Which of 12 crystals of space group P4mm reaches a basal-plane phonon-limited resistivity at 300 K of 19.01 μΩ cm? A deviation of up to 0.60 μΩ cm is accepted. The candidates are calculated one after the other, using PBEsol in the unnamed code. The following table gives the Drude plasma energy of the candidates. These values come from earlier calculations.

```
candidate	Drude plasma energy (eV)
W2Si3Ge	2.772
Mo2Si3Ge	2.315
Cu2PtRh	5.495
Ta2CuRu	3.923
TaAlCuAg	4.816
ZrTaV2Ge2	3.626
NiRuSi2	3.201
TiTaMo2	6.586
Al3NiPtRh	5.406
TiNbPtRu	3.865
Nb2W2CN	5.044
Al3NiCuIr	4.487
```

Earlier results for crystals of space group P4mm show a trend. Those with a higher Drude plasma energy mostly have a lower basal-plane phonon-limited resistivity at 300 K. This guides the choice of candidates. Run 1: Al3NiPtRh. Result: 13.38 μΩ cm. Since the value is too low, Nb2W2CN follows. Its Drude plasma energy of 5.044 eV is lower. The calculation gives 19.14 μΩ cm. Its value meets the target of 19.01 μΩ cm within the tolerance. The search stops with this crystal.